Calculations with PBE in GPAW were used to find the share of S replaced by Te that brought the lattice parameter c of ZnHgSeS (P3m1) to 6.8109 Å, within 0.0200 Å. We could run the calculations at 0, 33.3, 66.7 and 100 %, and at no other settings.

The series began at 100 %, with a result of 7.2715 Å. The first run had used a setting at one end of the range, and its result was too high. Only settings on one side were left, so 33.3 % came next. It gave 6.9522 Å.

Fitting a straight line to the last two runs gave about 4 %. The closest setting on hand, 0 %, was run next and gave 6.8003 Å. That met the target within the tolerance. The search was closed after three runs.